Runs with r2SCAN0 in VASP are used to pin down the volume per atom at which the band gap of Ge (diamond) equals 1.95 eV, to within 0.04 eV. Runs can only be done at 21.281, 22.186, 22.639 and 23.998 Å³. Nothing in between is available.

We begin at 23.998 Å³, which gives 1.19 eV.
As the opening run used the end-most setting and the result was too low, the search can only go one way from here. 22.639 Å³ gave 1.70 eV.
Drawing a straight line through the last two points puts the target near 21.97 Å³. We run the nearest available setting, 22.186 Å³, and get 1.78 eV.
A straight line through the last two runs reaches the target at about 21.22 Å³. The nearest setting available is 21.281 Å³, which gives 1.95 eV.
That is within the tolerance of the target, so the search stops here after four runs.